Finding the biaxial strain in the (10-10) plane that gives Ge (P6_3/mmc) a chosen density

Our target is a density of 4.79 g/cm³ for Ge (P6_3/mmc), within 0.02 g/cm³. We vary the biaxial strain in the (10-10) plane and calculate each setting with PBE in CP2K. We restrict the search to 0, +1.2, +2.4 and +3.6 %, since these are the only settings at which a run is possible.

The first run, at 0 %, gives 5.02 g/cm³. The last value is too high, and stretching a crystal usually lowers its density. So we step to +2.4 %, where the calculation returns 4.83 g/cm³. The value approaches the target but does not reach it. At +3.6 %, further along, we get 4.73 g/cm³. We find no setting within the tolerance. The results for +2.4 % and +3.6 % enclose the target, 4.79 g/cm³, and +2.4 % lies closest at 4.83 g/cm³. Drawing a straight line between the two, we estimate the target at about +2.9 %.